For PbO (single layer), the mean nearest-neighbour distance should come to 2.3125 Å, within 0.0005 Å, and the task is to find the strain along a shortest lattice vector under uniaxial stress that does this. Calculations are made with PBEsol in VASP 6.6.1. Runs are possible only at the following settings: 0, +0.5, +1 and +2 %.

The run at 0 % comes out at 2.3185 Å.

The starting point was the extreme setting, and the value it produced was too high. Because no setting lies further out, the remaining candidates are all on one side. Running +1 % gives 2.3128 Å.

That is close enough to the target of 2.3125 Å, and the search stops after two runs.